What biaxial strain in its plane gives B2PN (single layer) the mean nearest-neighbour distance we are after

The question was at which biaxial strain in its plane the mean nearest-neighbour distance of B2PN (single layer) reaches 1.600 Å, to within 0.004 Å. I've tried to answer it with r2SCAN calculations in the unnamed plane-wave code. Bear in mind that the only settings available for runs are -3, -1.5, 0, +1.5 and +3 %.

A first calculation at 0 % came out at 1.558 Å. Because stretching a crystal usually moves its atoms apart, a value that is too low tells you which side of the range to search. I therefore went to +3 % and got 1.599 Å. That falls within the tolerance, so no further runs were needed.